Which value of the share of Sc replaced by Ga brings Sc2O3 (R-3c) to the wanted density

To see where the density of Sc2O3 (R-3c) comes to 3.98 g/cm³ within 0.10 g/cm³, I varied the share of Sc replaced by Ga and calculated each case with PBEsol in VASP. Runs are possible only at 0, 25, 50, 75 and 100 %.

The first calculation was at 75 %. It came out at 5.70 g/cm³. The value was above the target. Since a single run doesn't show the direction, I made a second one at 50 %, which gave 5.09 g/cm³. The last two runs, joined by a straight line, point to about 5 %. I went with 0 %, the closest I could do, which gave 3.96 g/cm³. Close enough to the target, so I stopped here.